# Strain along [0001] under uniaxial stress required for a target effective electron mass in Cs2PtC2 (P-3m1)

This section determines the strain along [0001] under uniaxial stress for which Cs2PtC2 (P-3m1) has an effective electron mass of 0.34 mₑ, with a tolerance of 0.01 mₑ. The calculations were done with GPAW at the SCAN level. Calculations are available only at the following settings: 0, +1.5, +3 and +4.5 %.

A first calculation at +4.5 % yields 0.42 mₑ. The first run used a setting at one end of the range, and its result was too high. Only settings on one side of it remain, so +3 % is run next. It gives 0.38 mₑ. A straight line through the last two points meets the target at about +1.5 %, so the next run is at +1.5 %, the nearest available setting. It gives 0.35 mₑ. The deviation from the target is within the tolerance, which ends the search.